The pressure required for the density of H2C6S2I2O (P-1) to reach 3.795 g/cm³, within a tolerance of 0.030 g/cm³, is located by a series of HSE06+D3(BJ) runs in the unnamed code. Runs could be performed at 0, 1.5, 3 and 4.5 GPa only.

At 0 GPa, a value of 3.134 g/cm³ is obtained. The value obtained so far was too low. Since pressure raises the density, the search was moved to 1.5 GPa, where 3.427 g/cm³ was obtained. A linear estimate from the last two runs places the target near 3.4 GPa, so the closest available setting, 3 GPa, is used next and yields 3.628 g/cm³. The target is estimated at roughly 4.2 GPa by a straight line through the last two points. The calculation is performed at the nearest available setting, 4.5 GPa, giving 3.776 g/cm³. The tolerance is therefore satisfied, and the search was completed after four runs.